Which biaxial strain in the (001) plane brings SiO2 (I-42d) to the target minimum optical phonon frequency?

Here we search for the biaxial strain in the (001) plane at which the minimum optical phonon frequency of SiO2 (I-42d) equals 113.16 cm⁻¹ to within 1.00 cm⁻¹, using PBE in VASP 6.6.1. The settings we can compute are limited to -0.5, 0, +0.5 and +1 %.

The first run, at -0.5 %, gives 127.86 cm⁻¹. A first run at the outermost setting gave a value that was too high. The only way to go from there is toward the other end, so we tried +0.5 % next and got 116.74 cm⁻¹.

Drawing a straight line through the last two results puts the target at about +0.82 %. We run at +1 %, the closest setting available, and get 110.16 cm⁻¹. Neither +0.5 % nor +1 % gets within the tolerance of the target, although 113.16 cm⁻¹ sits between their results and the two settings are neighbours. The closer result belongs to +1 %, at 110.16 cm⁻¹. Drawing a straight line between the two results, the target would be reached at about +0.77 %.

The table below lists every run from this section in the order it was carried out.

<table>
<tr><th>strain (%)</th><th>min. optical phonon at Γ (cm⁻¹)</th></tr>
<tr><td>-0.5</td><td>127.86</td></tr>
<tr><td>0.5</td><td>116.74</td></tr>
<tr><td>1</td><td>110.16</td></tr>
</table>